### Dependence of the refractive index of LiC (Immm) on share of Li replaced by Na

For LiC (Immm), the share of Li replaced by Na is sought at which the refractive index comes to 1.694, with a tolerance of 0.009. The runs are PBEsol calculations performed in the unnamed code. Calculations can be carried out only at 0, 33.3, 50, 83.3 and 100 %.

Starting at 100 %, the calculation returns 1.634. The search began at an extreme of the available settings. The value obtained there was too low, which leaves only settings on one side. Of these, 50 % is taken next and gives 1.698. With this result inside the tolerance, the search ends.